Target: an effective hole mass of 0.430 mₑ, within 0.030 mₑ. Candidates: 11 crystals that contain gallium. Each is calculated with r2SCAN+SOC in the unnamed plane-wave code, one at a time.

Earlier calculations provide the minimum direct gap for all candidates. They are listed here.

| candidate | structure | minimum direct gap (eV) |
|---|---|---|
| GaN | wurtzite | 2.35 |
| GaCu2BSe4 | I-4 | 1.26 |
| GaAgSnS4 | I-4 | 1.94 |
| LiGaSnS4 | I-4 | 2.75 |
| Sc3Ga5N8 | P3m1 | 2.48 |
| Mg2GaAgTe4 | I-42m | 1.53 |
| Ga5In3N8 | P3m1 | 0.74 |
| LiGaS2 | I-42d | 3.62 |
| Al2GaSb2As | Cm | 1.21 |
| GaAuSnS4 | I-4 | 1.15 |
| NaGaSnS4 | I-4 | 2.90 |

Among crystals that contain gallium, earlier results link a larger minimum direct gap to a larger effective hole mass in most cases. We use this to choose.

The search begins with GaAgSnS4. The calculated effective hole mass is 1.826 mₑ. The value is above the target, so we pick a smaller minimum direct gap. Ga5In3N8 has 0.74 eV and gives 0.456 mₑ. With 0.456 mₑ, Ga5In3N8 meets the target of 0.430 mₑ. This took two runs.